The question was at which biaxial strain in the (0001) plane the band gap of NaSbO3 (R-3) reached 4.498 eV, within 0.040 eV. It was answered with HSE06@PBE calculations in GPAW 26.7.0. Before these calculations, all structures had been relaxed with PBE. Runs were available for -1.2, 0, +1.2 and +2.4 %, and only for these.

Starting at 0 %, the calculation returned 4.289 eV. The value was below the target. With one run only the direction was unknown, so +2.4 % was tried next, giving 3.784 eV.

A straight line through the last two runs reached the target at about −1.0 %. The nearest available setting was −1.2 %, which gave 4.503 eV. The result lay within the tolerance of the target, so no further runs were made.